Which of the 13 crystals of space group P3m1 that contain iodine has a maximum zone-centre phonon frequency without LO shift of 134.2 cm⁻¹? A result within 20.0 cm⁻¹ is accepted, and the maximum zone-centre phonon frequency without LO shift is obtained for each candidate separately from PET-OMat-S+D3(BJ) calculations in UPET 0.3.1.

For each candidate, the mean nearest-neighbour distance has been calculated previously. These values are collected in the table.

| candidate | mean nearest-neighbour distance (Å) |
|---|---|
| LuCuSbI | 2.6366 |
| LuCuIN | 2.1646 |
| ZrPI | 2.6945 |
| AgAuI2 | 2.8624 |
| LuCuBiI | 2.7004 |
| Be2BiI | 2.4694 |
| LuCuPI | 2.4155 |
| ZnPbI4 | 3.0443 |
| LuCuAsI | 2.4914 |
| Be2PI | 2.1775 |
| Ca2PI | 2.8906 |
| CdPbI4 | 3.1210 |
| Ca2SbI | 3.0742 |

Earlier results for crystals of space group P3m1 that contain iodine show that those with a larger mean nearest-neighbour distance mostly have a lower maximum zone-centre phonon frequency without LO shift. This is used to guide the choice of the next candidate.

The search is begun with LuCuSbI, for which 206.6 cm⁻¹ is obtained. As the result is too high, LuCuBiI is taken next, its mean nearest-neighbour distance of 2.7004 Å being larger. The calculation gives 165.3 cm⁻¹. This is too high, so a crystal with a larger mean nearest-neighbour distance is taken next: AgAuI2, whose mean nearest-neighbour distance is 2.8624 Å. It gives 130.2 cm⁻¹. The search is concluded here, as this crystal gives the required value.